Finding the thickness of a film with (110) faces that gives AgPS3 (C2/m) the wanted electron affinity

The question here is what thickness of a film with (110) faces brings the electron affinity of AgPS3 (C2/m) to 4.183 eV, to within 0.007 eV. Calculations with PBE in Quantum ESPRESSO answer it. The runs are limited to the following settings: 5.7, 11.3, 17 and 22.6 Å.

First run at 17 Å: 4.320 eV. The value is above the target, but one run says nothing about the slope. A second run at 22.6 Å gives 4.323 eV.

Moving away from the target means turning back. At 11.3 Å the result is 4.283 eV. Right direction, not far enough yet. Going on to 5.7 Å gives 4.180 eV. Good enough. The search ends here, after four runs in total.

For reference, these are all the runs from this search, in the order they were carried out.

```
thickness (Å)	electron affinity (eV)
17	4.320
22.6	4.323
11.3	4.283
5.7	4.180
```